# Finding the biaxial strain in the (0001) plane that gives Cu2Ir (CdI2 type) the density of states near the Fermi level we want

We want to find the biaxial strain in the (0001) plane at which Cu2Ir (CdI2 type) has a density of states near the Fermi level of 0.62 states/eV per atom, give or take 0.01 states/eV per atom. To get there, we run SCAN in GPAW. Before any of this, the crystal structures were relaxed using PBE. Keep in mind that the choices are -4.5, -3, -1.5 and 0 %. We can't do a run at any other setting.

Starting at 0 %, we get 0.66 states/eV per atom. Too high on the first try, and that was at the end of the range, so there is nothing further in that direction. We go to -1.5 %, which comes out at 0.62 states/eV per atom. So we're within the tolerance, and that ends the search.